For SeC2S2N2 (Pnma), the pressure that brings the density to 2.663 g/cm³ within 0.010 g/cm³ was sought through calculations with PET-OMat-S+D3(BJ) in UPET. The settings available for the runs are limited to 0, 0.5, 1 and 1.5 GPa.

A first run was made at 0 GPa and gave 2.430 g/cm³. The result up to this point was too low. This, together with the fact that pressure raises the density, led to 0.5 GPa being calculated next, and 2.524 g/cm³ was obtained.

The change was in the correct direction but insufficient. A run at 1 GPa, further along, gave 2.602 g/cm³. By a linear estimate, the target is reached at about 1.39 GPa. The run at the nearest setting, 1.5 GPa, yielded 2.665 g/cm³. This lies within the tolerance, and the search was ended after four runs.